Search for the biaxial strain in the (001) plane that sets the in-plane stress of BaZnSeO (Pm)

The aim is to find the biaxial strain in the (001) plane at which BaZnSeO (Pm) has an in-plane stress of 0.90 GPa, within 0.20 GPa. The in-plane stress is calculated with PET-MAD-S 1.6 in UPET. The available settings are limited to -3, -1.5, +1.5 and +3 %.

The search begins at −1.5 %, with a result of −0.90 GPa. It is known that more stretching needs more tensile stress. With the value so far too low, the search moves to +1.5 %, which yields 0.81 GPa. The result lies within the tolerance, so the search stops here.